Among 8 crystals that contain yttrium, one with a band gap of 3.52 eV, within 0.10 eV, is sought. The band gap is calculated for one candidate at a time at the r2SCAN level with GPAW 26.7.0. The candidates are listed below together with their known mean atomic masses.

| candidate | mean atomic mass (u) |
|---|---|
| YPtP (half-Heusler) | 105 |
| YF3 (P-3m1) | 36 |
| YAs (rock salt) | 82 |
| Y7InO12 (Pm) | 46 |
| Cs2YAgI6 (P4/mmm) | 122 |
| YNbNi2Sn2 (R3m) | 89 |
| LuYRu6C4 (P6/mmm) | 77 |
| YScO3 (I4/mcm) | 36 |

Earlier results for crystals that contain yttrium show that a higher mean atomic mass mostly goes with a smaller band gap, and this trend is used to guide the choice of candidates.

The first candidate, YAs, yields a band gap of 0.00 eV. The result lies below the target, and the next candidate is therefore Y7InO12, whose mean atomic mass is lower at 46 u. A value of 3.52 eV is obtained. With this value, the target of 3.52 eV is reached, and this crystal was taken as the answer after two runs.